At what biaxial strain in the (0001) plane does the density of states near the Fermi level of TiCoSi (P-62m) come to 0.720 states/eV per atom, within 0.005 states/eV per atom? Calculations with PBE in the unnamed plane-wave code answer this. Values exist only at -0.5, 0, +0.5 and +1 %, with no intermediate settings.

Initially, at 0 %, the value is 0.750 states/eV per atom. The value is too high, and one run does not show which way to go, so -0.5 % is tried next: 0.719 states/eV per atom.

The result matches the target of 0.720 states/eV per atom within the tolerance, so the search ends after two runs. Interpolation between the runs places the exact value of 0.720 states/eV per atom at about -0.484 %.